Determination of the pressure at which KH (rock salt) attains a target longitudinal speed of sound

The aim was to find the pressure for which the longitudinal speed of sound of KH (rock salt) equals 4.776 km/s to within 0.040 km/s. To this end, PBEsol calculations were run with VASP. Runs are available at 0, 1.5, 3 and 6 GPa only.

The starting point was 0 GPa, for which 4.432 km/s was found.

A value below the target was obtained in the first run, which used a setting at one end of the range. The search is therefore continued on the one remaining side, with 3 GPa. The result is 4.990 km/s.

A straight line through the last two runs reaches the target at about 1.8 GPa. The nearest available setting, 1.5 GPa, was used next and gave 4.753 km/s.

The tolerance is met, and the search is concluded with three runs in total.